Among 9 sheets that contain niobium, one with a work function of 5.96 eV, to within 0.02 eV, is sought. Each candidate is calculated in turn with PBE+D3(BJ) in VASP.

Below is the mean nearest-neighbour distance of each candidate, taken from earlier calculations.

| candidate | form | mean nearest-neighbour distance (Å) |
|---|---|---|
| NbFeTe3 | 2 layers | 2.6569 |
| NbWSe4 | 2 layers | 2.5688 |
| NbWSe2S2 | single layer | 2.4644 |
| NbSn2Se6 | single layer | 2.6467 |
| Nb5S8 | single layer | 2.4555 |
| Nb3Se2S4 | 2 layers | 2.4932 |
| NbSn3S8 | single layer | 2.5290 |
| Nb2WMoS8 | 2 layers | 2.4181 |
| Nb2SnS6 | 2 layers | 2.5020 |

Earlier results for sheets that contain niobium show that those with a larger mean nearest-neighbour distance mostly have a smaller work function. This trend guided the choice of candidates.

1. The search starts with Nb3Se2S4, which gives 5.86 eV.
2. Too low, so the search moves to a smaller mean nearest-neighbour distance. Nb5S8, with 2.4555 Å, gives 5.95 eV.

This crystal satisfies the target, and no further candidates are needed.